# Finding the right strain along [0001] under uniaxial stress for a target Fermi velocity of Re (P6_3/mmc)

We want to find the strain along [0001] under uniaxial stress at which Re (P6_3/mmc) has a Fermi velocity of 5.99 ×10⁵ m/s, to within 0.02 ×10⁵ m/s. The calculations use r2SCAN in VASP 6.6.1. Only the settings 0, +1, +2 and +3 % can actually be computed here.

We start at 0 % and get 5.56 ×10⁵ m/s. We started at the edge of the range and landed too low. From here the search can only go one way, so we try +1 %. This gives 5.71 ×10⁵ m/s.

Going by a straight line through the two latest runs, the target sits at about +2.9 %. We run at +3 % and obtain 6.00 ×10⁵ m/s. This is within the tolerance, and no further runs are needed.